Goal: a mean nearest-neighbour distance of 2.1876 Å for WN (WC type), within 0.0010 Å, by varying the strain along [0001] under uniaxial stress. All runs use HSE06 in the unnamed plane-wave code. Calculations can be run at 0, +1.5, +3 and +4.5 % and at no other settings.

A first run at 0 % yields 2.1801 Å. So far the value is too low. Given that stretching a crystal usually moves its atoms apart, +1.5 % is run next and produces 2.1882 Å. The tolerance is met, which completes the search after two runs. By interpolation, the setting for exactly 2.1876 Å is about +1.39 %.